The question is at which biaxial strain in the (001) plane the transverse speed of sound of GaAs (zinc blende) reaches 2.77 km/s, within 0.01 km/s. Calculations with PBEsol in Quantum ESPRESSO answer it. The available runs are limited to -4.5, -3, -1.5 and 0 %.

The first run, at 0 %, gives 2.85 km/s. Too high a result at the end of the range leaves only one direction open. The first run gave such a result. The next run therefore uses −3 %. It yields 2.82 km/s. This is closer, but still short of the target. The next run goes on to −4.5 %. It gives 2.77 km/s. That is within the tolerance, so no further run is needed.